# Searching over biaxial strain in the (010) plane for a target density in AgHgAsS3 (Cc)

Using PBE in VASP, I searched for the biaxial strain in the (010) plane that brings the density of AgHgAsS3 (Cc) to 5.522 g/cm³, within 0.010 g/cm³. The settings are limited to -1.6, -0.8, 0, +0.8 and +1.6 %, so any run has to use one of them.

The first run, at 0 %, gave 5.614 g/cm³. The value so far is too high. Since stretching a crystal usually lowers its density, I moved to +1.6 %, which gave 5.496 g/cm³.

Since the target falls between the runs at 0 % and +1.6 %, I chose +0.8 %, between the two. It gave 5.555 g/cm³. This search ended without a match. +0.8 % and +1.6 % are next to each other among the available settings, and their results enclose 5.522 g/cm³, yet both fall outside the tolerance. I record +1.6 % as the closest, with 5.496 g/cm³. Interpolating linearly between them puts the target at about +1.25 %.